This section describes a search for the pressure that brings the lattice parameter c of H2C11OF4 (P-1) to 14.063 Å, within a tolerance of 0.030 Å. All runs used PET-MAD-S 1.6+D3(BJ) in UPET. Only the settings 0, 2, 4 and 6 GPa are accessible in these calculations.

The search begins at 0 GPa, with a result of 14.400 Å. At this point the value is too high. It is known that pressure usually shortens the lattice parameters. Following this, we chose 4 GPa, which gives 13.912 Å. Fitting a straight line to the last two points gives an estimate of about 2.8 GPa. The next run is at the nearest available setting, 2 GPa, and gives 14.082 Å. This is within the tolerance of the target, and the search ends here.